Using MACE-MPA-0 in MACE, we searched for the share of Cd replaced by Mg giving a lattice parameter a of 3.436 Å for ZnCdO2 (P3m1), to within 0.008 Å. Only the settings 0, 25, 50, 75 and 100 % were accessible to the calculations.

At 50 %, the first result was 3.391 Å. As the value was too low and the direction unclear, we made a second run at 75 %. The result was 3.332 Å.

Following a straight line through the previous two runs to about 31 %, we ran at the nearest setting, 25 %, and obtained 3.413 Å. A straight line through the last two runs reached the target at about 11 %. The nearest available setting was 0 %, which gave 3.438 Å. This met the target of 3.436 Å within the tolerance after four runs in total.